**Share of Ga replaced by In as a control on the refractive index of AlGa3O6 (R3)**

Using PBE in VASP 6.6.1, we look for the share of Ga replaced by In that brings the refractive index of AlGa3O6 (R3) to 2.160, allowing a tolerance of 0.006. No settings other than 0, 33.3, 66.7 and 100 % were considered in the runs.

The first run, at 0 %, gives 2.031.
A value that is too low at the very end of the range leaves only one direction open. The search accordingly moves to 66.7 %, where the result is 2.121.
The last two runs, joined by a straight line, point to roughly 96 %. At 100 %, the closest setting available, the value is 2.160.
This meets the target of 2.160 within the tolerance, which concludes the search after three runs.

The runs discussed so far are gathered below, arranged in the sequence in which they were performed.

| share replaced (%) | long-wavelength refractive index |
|---|---|
| 0 | 2.031 |
| 66.7 | 2.121 |
| 100 | 2.160 |